Density of ZrZn2 (cubic Laves) as a function of strain along [001] under uniaxial stress

The objective is a density of 7.905 g/cm³ for ZrZn2 (cubic Laves), to within 0.005 g/cm³, by adjusting the strain along [001] under uniaxial stress. Each run is an LDA calculation in CP2K. Calculations are available only at the following settings: -3, -2, -1 and 0 %.

An initial run is made at 0 % and gives 7.872 g/cm³. The value so far is too low. Since stretching a crystal usually lowers its density, the next run uses -2 %, which gives 7.936 g/cm³. Drawing a straight line through the two most recent results gives an estimate of about -1.0 %. At -1 %, the nearest setting available, the value is 7.905 g/cm³. This meets the tolerance, and the search is complete after three runs.